# Which of the crystals of space group P-42m that contain antimony reaches the wanted lattice parameter a

We search 10 crystals of space group P-42m that contain antimony for a lattice parameter a of 6.451 Å within 0.040 Å, running SevenNet-0 in SevenNet for one candidate after another.

The table below lists the known mean atomic mass for every candidate.

```
candidate   mean atomic mass (u)
Zn5CdSb4                   92.64
In4SbAsP2                  89.74
ZnCd2Sb2P4                 73.07
In4SbAs2P                  95.23
Zn2CdSb2P4                 67.84
Ga4SbAsP2                  67.19
Zn2CdSb2                   97.34
MgZn5Sb4                   83.82
Mg5CdSb4                   72.10
Al4SbAsP2                  45.82
```

Previous results for crystals of space group P-42m that contain antimony show mean atomic mass and lattice parameter a rising together in most cases, with a higher mean atomic mass usually paired with a larger lattice parameter a. This guides the selection.

Starting with In4SbAsP2, we obtain a lattice parameter a of 6.156 Å.

Since the value is too low, we choose Zn2CdSb2, whose mean atomic mass is higher at 97.34 u. The result is 6.420 Å.

The search therefore ends here, with this crystal as the one sought.